The density of AlGa5Sb3N3 (Pm) is calculated at several values of biaxial strain in the (010) plane with PBE in VASP, until it reaches 4.708 g/cm³ to within 0.020 g/cm³. Calculations are available only at -1, 0, +1 and +2 %.

At 0 %, the first calculation gives 4.748 g/cm³. At this stage the result is too high. It is known that stretching a crystal usually lowers its density, so the search moved to +1 %, which gave 4.657 g/cm³. Neither 0 % nor +1 % gives a result within the tolerance, although the target, 4.708 g/cm³, lies between them. The closer of the pair is 0 %, at 4.748 g/cm³. Interpolating linearly between them gives an estimate of about +0.4 %.